Calculations with HSE06@PBE in GPAW were run for GaAl3N4 (Pm-3m) to find the biaxial strain in the (001) plane giving a band gap of 3.04 eV, within 0.02 eV. Before these calculations, the structures were relaxed with PBEsol. Only the settings 0, +0.75, +1.5 and +2.25 % were accessible to the calculations.

At +1.5 %, the first calculation gave 2.92 eV.

The value was below the target. Since a single run gave no direction, we tried 0 % next, which gave 3.17 eV.

The last two runs, joined by a straight line, pointed to about +0.78 %. The next run was therefore made at +0.75 %, the nearest available setting, and gave 3.04 eV.

This was within the tolerance, and the search ended there.